Interlayer binding energy among sheets that contain selenium

Task: among 10 sheets that contain selenium, find one with an interlayer binding energy of 0.2750 J/m², within 0.0080 J/m². Each candidate is calculated in turn with PBE+D3(BJ) in VASP 6.6.1. The table below gives the layer spacing for each candidate. The values come from earlier calculations.

```json
[
  {"candidate": "PtSeS", "form": "parallel, S over Pt", "layer spacing (Å)": 5.4673},
  {"candidate": "PtTeSe", "form": "parallel, Te over Te", "layer spacing (Å)": 5.0034},
  {"candidate": "HfSe2", "form": "turned 180°, Se over a hollow", "layer spacing (Å)": 6.2834},
  {"candidate": "SnTeSe", "form": "turned 180°, Te over Sn", "layer spacing (Å)": 6.2362},
  {"candidate": "GeSeS", "form": "turned 180°, S over S", "layer spacing (Å)": 5.8967},
  {"candidate": "BiSbSe3", "form": "parallel, Se over Sb", "layer spacing (Å)": 9.7898},
  {"candidate": "MoSe2", "form": "turned 180°, Se over a hollow", "layer spacing (Å)": 6.4433},
  {"candidate": "GaInSeS", "form": "parallel, Se over Ga", "layer spacing (Å)": 8.0943},
  {"candidate": "Sc2Te2Se", "form": "parallel, Te over Se", "layer spacing (Å)": 10.3407},
  {"candidate": "ScSbTeSe2", "form": "parallel, Te over a deeper Se", "layer spacing (Å)": 9.6254}
]
```

Earlier results for sheets that contain selenium help here. In these, the interlayer binding energy is mostly lower when the layer spacing is larger.

1. First candidate: SnTeSe. Result: 0.3873 J/m².
2. The value is too high. A larger layer spacing should help, so we try MoSe2 (6.4433 Å). It gives 0.4858 J/m².
3. MoSe2 went the wrong way, against the rule of thumb. The layer spacing alone does not decide the result. We continue. To bring the value down, we move to a larger layer spacing and take BiSbSe3, at 9.7898 Å. The calculation gives 0.3429 J/m².
4. Above the target. The next candidate, Sc2Te2Se, has a larger layer spacing of 10.3407 Å. It gives 0.2718 J/m².

This crystal fits. The search stops here.